**A search among crystals of three elements for a prescribed formation energy**

We search 14 crystals of three elements for one with a formation energy of -2.527 eV/atom within 0.100 eV/atom, calculating formation energy with MACE-MPA-0 in MACE for one candidate at a time.

Previously calculated mean nearest-neighbour distances for all candidates are as follows.

```
candidate          mean nearest-neighbour distance (Å)
CeMoSi (P4/nmm)                                  2.744
InCuSn2 (P-6m2)                                  2.787
Al4As3P (I-42m)                                  2.420
Ga3In2Sb5 (Imm2)                                 2.718
Li6Br3N (P-3m1)                                  2.368
In2AsP (P3m1)                                    2.610
HfSnO4 (Imma)                                    2.118
W3SiGe5 (Fmm2)                                   2.652
NbCo3Ru2 (P3m1)                                  2.536
MgCd5O6 (P3m1)                                   2.164
Li2ZrO3 (C2/c)                                   2.108
NbAl5Rh4 (P4/mmm)                                2.612
Al2NiRu (P4mm)                                   2.544
AlCu2Au (Heusler)                                2.638
```

Among crystals of three elements, previous calculations indicate that those with a larger mean nearest-neighbour distance mostly have a higher formation energy, which is used to select the next candidate.

For Al2NiRu, the first candidate, the calculated formation energy is -0.682 eV/atom.

This is above the target, so the next candidate has a smaller mean nearest-neighbour distance: Li2ZrO3, with a mean nearest-neighbour distance of 2.108 Å. It gives -2.826 eV/atom.

The last two points, taken as linear, give a mean nearest-neighbour distance of about 2.169 Å for the target. The nearest remaining candidate, MgCd5O6 with 2.164 Å, gives -1.388 eV/atom.

Assuming a straight line through the last two results, the target lies at a mean nearest-neighbour distance of about 2.120 Å. HfSnO4 (2.118 Å) is closest and yields -2.490 eV/atom.

The crystal therefore matches the target of -2.527 eV/atom within tolerance, after four runs.